We're looking among 11 films with (100) faces for one with an ionisation energy of 4.743 eV, give or take 0.100 eV. Each candidate is calculated with RPBE in SIESTA, one after the other. Just so it's clear, the relaxation of the structures was done earlier, with PBEsol.

Each candidate's band gap is already known from earlier calculations, and the table shows them.

| candidate | crystal structure | film | band gap (eV) |
|---|---|---|---|
| LaCuSeO(100) | P4/nmm | 4.0 Å | 1.32 |
| ZnCdHgTe3(100) | Imm2 | 9.0 Å | 1.48 |
| Ga2O3(100) | C2/m | 6.0 Å | 2.35 |
| SiO2(100) | P2_1 | 13.1 Å | 1.67 |
| Al3As2P(100) | I-4m2 | 9.9 Å | 0.80 |
| HfTiO4(100) | C2/m | 15.1 Å | 2.23 |
| NaZnSb(100) | P4/nmm | 11.0 Å | 0.17 |
| AlIn2Cu3O6(100) | C2/m | 10.1 Å | 0.38 |
| Nb2O5(100) | C2/m | 12.9 Å | 1.16 |
| ZrO2(100) | P4_2/nmc | 7.2 Å | 3.44 |
| Mg5ZnO6(100) | C2/m | 12.7 Å | 3.57 |

We can lean on what is known for films with (100) faces. There, those with a larger band gap have mostly shown a higher ionisation energy, and this guides the choice.

For the first run we take SiO2(100) and get 6.346 eV. The value is above the target, so we move to NaZnSb(100), with its smaller band gap of 0.17 eV. It gives 3.225 eV. Using a straight line through the two latest results, we'd want a band gap of about 0.90 eV. Among those left, Al3As2P(100) is nearest at 0.80 eV, and its result is 5.171 eV. A straight line through the last two results puts the target at a band gap of about 0.66 eV. Of the crystals left, AlIn2Cu3O6(100) comes nearest with 0.38 eV, and it gives 4.678 eV. So this crystal is the match, and the search ends after four runs.